**Finding a crystal with a given minimum direct gap among crystals of space group Fm-3m**

The candidates are 12 crystals of space group Fm-3m. The goal is a minimum direct gap of 2.526 eV, within 0.100 eV. We calculate the minimum direct gap of one candidate after another, with PBEsol in VASP.

We already have the formation energy of each candidate from earlier calculations. They are listed below.

```
candidate   formation energy (eV/atom)
Li6Br3N                          -1.14
K2WSnO6                          -2.06
Sr2ZrGeO6                        -2.92
Ca2TiSnO6                        -2.70
TaPb2BiO6                        -1.69
Cs2InAgCl6                       -1.44
Sr2TiSnO6                        -2.80
Na6I3N                           -0.74
HfSnPb2O6                        -2.07
Sr2OsH6                          -0.63
Ba2SbPO6                         -2.23
NaLaTi2O6                        -3.12
```

For crystals of space group Fm-3m, those with a higher formation energy mostly have a smaller minimum direct gap. This guides the choice.

The calculation for Sr2TiSnO6 comes first. It gives a minimum direct gap of 3.173 eV.

Too high. Next is HfSnPb2O6, whose formation energy is higher (-2.07 eV/atom). The result is 2.538 eV.

So this is the crystal we wanted. It meets 2.526 eV.